At which share of Zn replaced by Cd does MgZn2O3 (P3m1) have a lattice parameter a of 3.333 Å? We accept a deviation of 0.010 Å. The calculations use SevenNet-l3i5 in SevenNet 0.13.0. Only the settings 0, 25, 50, 75 and 100 % can be used for the runs.

The search starts at 50 %, with a result of 3.398 Å. This is too high. One run does not show which way to go. So we make a second run at 75 %. It gives 3.444 Å. From the last two runs, a straight line points to about 15 %. We use 25 %, the nearest available setting. The result is 3.334 Å. This is within the tolerance, so the search ends.